**A target band gap among crystals that contain lanthanum**

Among 13 crystals that contain lanthanum, the task is to identify a crystal whose band gap equals 2.90 eV within 0.20 eV. Each candidate in turn is calculated with LDA in Quantum ESPRESSO. For each candidate, the volume per atom is already known from earlier calculations. These values are listed below.

```
candidate            structure  volume per atom (Å³)
LaSc3As4                 Pm-3m                21.699
LaAl3Au                   I4mm                19.943
LaZn5                   P6/mmm                16.653
LaPtSb            half-Heusler                25.235
SrLaAlO4                  I4mm                12.185
KLaS2                     R-3m                27.052
La2Hf3Ag2O10            I4/mmm                13.526
La2ScGaO6                  R-3                12.017
LaYO3                   P2_1/m                14.204
CaLaAlO4                  I4mm                11.634
LaAlSe3       cubic perovskite                22.659
Sr2LaHfO6                Fm-3m                15.596
LaClO                   P4/nmm                18.372
```

Earlier results suggest a useful rule for crystals that contain lanthanum: where the volume per atom is larger, the band gap is mostly smaller. The search followed this rule in choosing candidates. As a starting point, LaAl3Au is calculated, giving a band gap of 0.00 eV. This is too low, so a crystal with a smaller volume per atom is tried next: CaLaAlO4, whose volume per atom is 11.634 Å³. It gives 2.97 eV. The result agrees with the target of 2.90 eV within the tolerance, and the search among the crystals ends here.